We look for the strain along [11-20] under uniaxial stress that gives CoPd (WC type) a volume per atom of 13.100 Å³, within 0.010 Å³. Each run is an MEAM calculation in LAMMPS 22 Jul 2025. Runs were possible at a fixed set of settings only. These were -2.4, -1.2, 0, +1.2 and +2.4 %.

We start at 0 %. The result is 13.161 Å³. The current value is too high. Here the physics helps, since stretching a crystal usually gives it more volume. The next setting is therefore -1.2 %. It gives 13.107 Å³. That is within the tolerance, and the search ends.